We look for a band gap of 1.17 eV, within 0.10 eV, among 8 films that contain yttrium. Each candidate is calculated separately. The method is PBE, the program VASP.

We already have the mean nearest-neighbour distance for all candidates from earlier calculations. They are listed below.

```
candidate      crystal structure                   film  mean nearest-neighbour distance (Å)
YScInN3(010)                   –  7 Å, Y at the surface                                 2.30
YMgTl(10-10)               P-62m                 19.6 Å                                 3.03
Y2Te2O(11-20)              P-6m2                  8.0 Å                                 2.63
YTaO4(010)                  C2/c                 11.1 Å                                 1.95
YScN2(010)                  C2/m                  6.7 Å                                 2.13
NaYZnN2(100)                I4mm                  5.3 Å                                 2.01
YS(001)                rock salt                 11.1 Å                                 2.73
Y2ScNbO7(010)                 Cm                 14.4 Å                                 1.97
```

The mean nearest-neighbour distance helps us here. In earlier results for films that contain yttrium, crystals with a larger mean nearest-neighbour distance mostly had a smaller band gap.

Our first choice is YMgTl(10-10). The calculated band gap is 0.00 eV.

This is too low. So we pick a crystal with a smaller mean nearest-neighbour distance: YS(001), with 2.73 Å. It gives 0.00 eV.

The value is below the target. Next comes Y2Te2O(11-20), whose mean nearest-neighbour distance is smaller at 2.63 Å. The result is 0.89 eV.

This lies below the target. So we move to a smaller mean nearest-neighbour distance. YScInN3(010) has 2.30 Å and gives 1.19 eV.

This crystal meets the target of 1.17 eV. The search ends after four runs.